The task is to find the shear strain between [010] and [100] at which the band gap of SiGeO4 (Cmmm) reaches 2.688 eV, within 0.004 eV. This is determined by calculations with PBEsol in SIESTA. Runs are limited to 0, +1.5, +3 and +4.5 %.

Run 1 at 0 % gives 2.679 eV. Run 1 was made at an extreme setting. Its result falls short of the target, which leaves the settings on one side as the only candidates. +1.5 % follows and yields 2.690 eV. This meets the target of 2.688 eV within the tolerance, and the search stops here.